## Crystals of space group I4/mmm that contain platinum screened for a target density of states near the Fermi level

Which of 11 crystals of space group I4/mmm that contain platinum has a density of states near the Fermi level of 0.874 states/eV per atom, within 0.050 states/eV per atom? To answer this, the density of states near the Fermi level is calculated with r2SCAN+SOC in the unnamed plane-wave code for one candidate after another. Previous calculations provide the volume per atom for all candidates, summarised here.

```
candidate  volume per atom (Å³)
PtRh3                     14.10
CuPt8                     14.92
Pt3Mo                     15.14
Pt3Re                     14.93
PdPt3                     15.16
ZrPt8                     15.71
Al6CuPt2                  16.66
Ag3Pt                     16.62
LiPt8                     14.82
Pd3Pt                     14.98
Au3Pt                     16.79
```

The selection is guided by a trend seen in earlier results for crystals of space group I4/mmm that contain platinum: a larger volume per atom mostly comes with a lower density of states near the Fermi level.

First, Au3Pt is calculated, giving 0.338 states/eV per atom.

The result is below the target. We therefore move to a crystal with a smaller volume per atom, namely ZrPt8 (15.71 Å³), which gives 0.881 states/eV per atom.

The result lies within the tolerance, which makes this the crystal the search set out to find.